Here the task is to find the biaxial strain in the (001) plane that brings the volume per atom of Ga2BAs2P (Imm2) to 19.024 Å³, with a tolerance of 0.040 Å³. The runs are done with HSE06 in VASP 6.6.1. For this question I work with the settings 0, +1, +2 and +3 % only, because those are the ones at which a run can be done.

To start, I take 0 % and get 18.530 Å³.

Since the value is too low and stretching a crystal usually gives it more volume, I shift to +2 %. The result there is 19.013 Å³.

This is close enough to the target of 19.024 Å³, and the search ends after two runs.